Calculations with PET-OMat-S in UPET 0.3.1 are carried out at several settings of pressure in order to determine where the density of TiNb3N4 (R-3m) reaches 7.479 g/cm³, within 0.008 g/cm³. Calculations are available only at the following settings: 0, 1.5, 3 and 6 GPa.

At 0 GPa, the starting point, the calculation returns 7.435 g/cm³. At this stage the result is too low. It is known that pressure raises the density. The search therefore moves to 1.5 GPa, where the calculated value is 7.476 g/cm³. The result matches the target within the tolerance, and the workflow stops after two runs.